# Finding the right pressure for the lattice parameter c of B2PN (Cmm2)

For B2PN (Cmm2), we want a lattice parameter c of 5.012 Å (within 0.002 Å) and ask which pressure gives it. Calculations with PBE+D3(BJ) in VASP 6.6.1 were used to find out. Only the settings 0, 1.5, 3, 4.5 and 6 GPa were possible for the runs.

The run at 0 GPa comes out at 5.030 Å. So far the value is too high. We know that pressure usually shortens the lattice parameters, so the next step was 1.5 GPa, which gave 5.018 Å.

The direction was right but the step too short. At 4.5 GPa, further along, the result is 4.998 Å. A straight line through the last two runs reaches the target at about 2.4 GPa. The nearest setting we can use is 3 GPa, and it gives 5.007 Å. The target of 5.012 Å lies between the results for 1.5 GPa and 3 GPa, which are neighbouring settings, but neither result is within the tolerance. The closest one is 3 GPa with 5.007 Å. A straight line between the two results would reach the target at about 2.3 GPa.